Matching a target formation energy within crystals that contain magnesium

Which of 14 crystals that contain magnesium comes to a formation energy of −2.02 eV/atom, give or take 0.06 eV/atom? To find out, LDA calculations in CP2K 2026.2 are run for one candidate at a time.

Earlier calculations have already provided the mean nearest-neighbour distance of every candidate, summarised in the table that follows.

| candidate | mean nearest-neighbour distance (Å) |
|---|---|
| MgZnCu2O4 (Pmmm) | 2.0815 |
| MgSiSe3 (R-3) | 2.4808 |
| Mg2MoN2F (P-6m2) | 1.9994 |
| Mg2Zn2TeS3 (P3m1) | 2.4051 |
| Mg6HgSn (P4/mmm) | 3.0879 |
| Mg4Te2SeS (Amm2) | 2.5738 |
| Y4Mg2Ni2CuAg (Amm2) | 2.7120 |
| MgZnTe2 (P-4m2) | 2.6629 |
| MgB2 (P6/mmm) | 2.0006 |
| MgHgSe2 (R3m) | 2.5843 |
| MgNiPI (Pmm2) | 2.3307 |
| MgCuO2 (P-6m2) | 1.9957 |
| MgZnGeSnO6 (R3) | 1.9300 |
| MgSb2O6 (C2/m) | 1.9428 |

Earlier results for crystals that contain magnesium show that those with a larger mean nearest-neighbour distance mostly have a higher formation energy, and this guides the choice of candidates. Starting with MgB2, the calculation gives −0.05 eV/atom. That is too high, so a crystal with a smaller mean nearest-neighbour distance is chosen next: MgSb2O6, whose mean nearest-neighbour distance is 1.9428 Å. It gives −1.61 eV/atom. Since the result lies above the target, the next candidate should have a smaller mean nearest-neighbour distance. The crystal MgZnGeSnO6, with 1.9300 Å, gives −2.06 eV/atom. This result lies within the tolerance, and the crystal is the one sought.